The aim is to find the pressure for which Rh2S3 (R-3c) has a lattice parameter c of 15.0917 Å, with a tolerance of 0.0200 Å. Each run is a calculation with MACE-MPA-0 in MACE. Keep in mind that runs exist for 0, 1.5, 3 and 6 GPa only.

Starting at 0 GPa, we obtain 15.5185 Å. At this point the result is too high. It is known that pressure usually shortens the lattice parameters. The search therefore continues with 3 GPa, and the value becomes 15.2825 Å.

Drawing a straight line through the last two results, we expect the target at about 5.4 GPa. The run at 6 GPa, the nearest setting we can use, gives 15.0905 Å. That is close enough to the target of 15.0917 Å, and the search ends after three runs.